Our goal is a crystal with a volume per atom of 25.41 Å³, allowing 0.50 Å³ either way. There are 15 crystals that contain sodium to choose from, and each calculation, done with SevenNet-l3i5+D3(BJ) in SevenNet, covers one of them. For every candidate the mean atomic mass is already known. Here it is:

```
candidate	structure	mean atomic mass (u)
KNaTaNbO6	F-43m	43.2
K3NaTa2Nb2O12	P-4m2	44.0
Na2SnO2	P2_12_12_1	39.3
Na2TaNbO6	P4mm	41.6
NaLaS2	I4_1/amd	56.5
Na2CO3	P6_3/mmc	17.7
NaLi5CdBr8	Immm	54.0
Na4Li2CdBr8	I4/mmm	57.2
NaNbO3	R3c	32.8
Na3LiICl3	R3m	38.6
KNaI2O8	R-3m	37.0
CsRbNaScF6	F-43m	40.0
Na3V6N11	P4bm	26.4
RbNaHI	P4mm	59.1
Na3Ag2Cl5	C2/m	46.2
```

To choose the next candidate, we use a trend from earlier results for crystals that contain sodium: where the mean atomic mass is higher, the volume per atom is mostly larger too.

Starting with Na3LiICl3, we get 22.81 Å³.

Being below the target, the result points to a higher mean atomic mass. For KNaTaNbO6 (mean atomic mass 43.2 u), the calculation gave 12.80 Å³.

Contrary to what we expected, KNaTaNbO6 is further from the target. Clearly, more than the mean atomic mass matters. Since the result is too low, RbNaHI comes next. Its mean atomic mass of 59.1 u is higher. The calculation gives 33.18 Å³.

From the last two results, a straight line points to a mean atomic mass of about 53.0 u. Among those left, NaLi5CdBr8 is closest with 54.0 u. The calculation gives 22.47 Å³.

A straight line through the last two results puts the target at a mean atomic mass of about 55.4 u. Of the remaining candidates, NaLaS2 comes nearest (56.5 u), and it gives 24.48 Å³.

A linear estimate from the last two results suggests a mean atomic mass of roughly 57.7 u. We take Na4Li2CdBr8, whose mean atomic mass of 57.2 u is nearest, and get 25.38 Å³.

The result is close enough, so the search can stop here with this crystal.